### The band gap we want: a search through crystals of space group P2

You want to know which of 10 crystals of space group P2 comes to a band gap of 1.73 eV, give or take 0.20 eV. I work through them one at a time with PBEsol in GPAW 26.7.0. From earlier calculations, the candidates have the following values of volume per atom.

| candidate | volume per atom (Å³) |
|---|---|
| MgHfTa2O8 | 11.56 |
| MgZrTa2O8 | 11.57 |
| MgTiTa2O8 | 10.97 |
| ZrSiGePbO8 | 10.66 |
| TaNbAl4 | 16.30 |
| Zr2TiTaSi8 | 15.13 |
| TaNbSi4 | 14.38 |
| TiNbMoSi6 | 13.84 |
| SiGeSnSe6 | 35.31 |
| GaInSbAs | 28.34 |

Earlier results for crystals of space group P2 show that those with a larger volume per atom mostly have a smaller band gap, and I use that to guide the choice. The first candidate is TiNbMoSi6, with a band gap of 0.00 eV. That is too low, so I take a crystal with a smaller volume per atom next: ZrSiGePbO8, whose volume per atom is 10.66 Å³. It gives 1.65 eV. The search ends with ZrSiGePbO8 at 1.65 eV, after two runs.